You wanted to know at which pressure Nb2AlC (P6_3/mmc) has a basal-plane phonon-limited resistivity at 300 K of 10.86 μΩ cm, to within 0.09 μΩ cm. I ran PBEsol in the unnamed plane-wave code at several settings to find out. Runs are possible at 0, 2, 4 and 6 GPa and at no setting in between.

The run at 2 GPa came first, with 11.37 μΩ cm. Since the value was too high and a single run gives no direction, I tried 4 GPa next and got 10.81 μΩ cm. That was close enough, so the search ended after two runs.